The biaxial strain in the (10-10) plane is varied until the mean nearest-neighbour distance of InAgAu2Sn (P3m1) equals 2.8290 Å to within 0.0020 Å. Each run is a calculation with PBE in GPAW. Runs can be carried out at -2.4, -1.2, 0, +1.2 and +2.4 % only.

Starting at 0 %, the value obtained is 2.8135 Å. With the value too low, the relation that stretching a crystal usually moves its atoms apart determines the side on which to continue. The run at +1.2 % returns 2.8225 Å. From the last two points, a linear estimate puts the target at roughly +2.1 %. Using +2.4 %, the nearest available setting, the calculation gives 2.8286 Å. As this lies within the tolerance, the search terminates here.